Matching a target minimum direct gap within crystals of two elements

This section identifies a crystal among 14 crystals of two elements whose minimum direct gap equals 1.14 eV within 0.20 eV. Each candidate is calculated in turn with HSE06@PBE in GPAW. The crystal structures come from a prior relaxation with r2SCAN+rVV10.

All candidates come with a known mean atomic mass, given in the following table.

```json
[
  {"candidate": "TlI", "structure": "zinc blende", "mean atomic mass (u)": 166},
  {"candidate": "PbTe", "structure": "Cmcm", "mean atomic mass (u)": 167},
  {"candidate": "HC", "structure": "P-3m1", "mean atomic mass (u)": 7},
  {"candidate": "InCl", "structure": "Cmcm", "mean atomic mass (u)": 75},
  {"candidate": "GeO", "structure": "P4/nmm", "mean atomic mass (u)": 44},
  {"candidate": "MoTe2", "structure": "P6_3/mmc", "mean atomic mass (u)": 117},
  {"candidate": "PbSe", "structure": "Cmcm", "mean atomic mass (u)": 143},
  {"candidate": "B2O3", "structure": "R-3c", "mean atomic mass (u)": 14},
  {"candidate": "AlN", "structure": "P6_3/mmc", "mean atomic mass (u)": 20},
  {"candidate": "PbBr2", "structure": "P3m1", "mean atomic mass (u)": 122},
  {"candidate": "WSe2", "structure": "P6_3/mmc", "mean atomic mass (u)": 114},
  {"candidate": "MoSe2", "structure": "P6_3/mmc", "mean atomic mass (u)": 85},
  {"candidate": "BN", "structure": "R3m", "mean atomic mass (u)": 12},
  {"candidate": "BN", "structure": "P6_3/mmc", "mean atomic mass (u)": 12}
]
```

The choice of candidates follows a trend seen in earlier results for crystals of two elements. In these, a higher mean atomic mass usually comes with a smaller minimum direct gap.

For WSe2, the first candidate, the calculation gives 1.95 eV. A higher mean atomic mass should lower the result, so we calculate PbSe, with 143 u, and find 1.25 eV. The value matches the target of 1.14 eV within the tolerance, so this crystal ends the search after two runs.